## A hunt through films with (100) faces for a target ionisation energy

Among 10 films with (100) faces, we calculate the ionisation energy of one candidate at a time with PBE in CP2K 2026.2, looking for one within 0.07 eV of 5.07 eV. For the geometry, an earlier relaxation with LDA was used.

We can start from earlier results, which give the following values of band gap for the candidates.

```
candidate         crystal structure             film  band gap (eV)
ScInN2(100)                    C2/m           13.6 Å          1.628
Si2GeSn(100)                   Pmma  6.0 Å, H-capped          0.831
HfO2(100)                  P4_2/nmc           14.1 Å          3.957
LaLuO3(100)                    Pnma           11.8 Å          3.143
CaMoS2Cl(100)                 I-4m2            7.6 Å          0.246
Si3Ge2C(100)                  I-4m2            3.6 Å          0.197
Cs2TiIBrCl4(100)               I4mm           14.8 Å          1.304
Li3AlGa2O6(100)                C2/m           12.9 Å          2.231
Sc2SeS2(100)                  I-4m2            7.5 Å          0.443
RbGaF4(100)                   I-4m2            3.7 Å          4.641
```

Earlier results for films with (100) faces offer a useful guide: those with a larger band gap mostly have a higher ionisation energy as well. RbGaF4(100) goes first, and its ionisation energy comes out at 7.61 eV. The value lies above the target. A crystal with a smaller band gap should help, so Sc2SeS2(100) (0.443 eV) is next, giving 5.75 eV. That is too high, so the next pick has a smaller band gap: Si3Ge2C(100), at 0.197 eV. It gives 4.45 eV. Since the value falls short, we look for a larger band gap and choose CaMoS2Cl(100), with 0.246 eV. Its result is 5.11 eV. The answer is CaMoS2Cl(100), at 5.11 eV, found in four runs.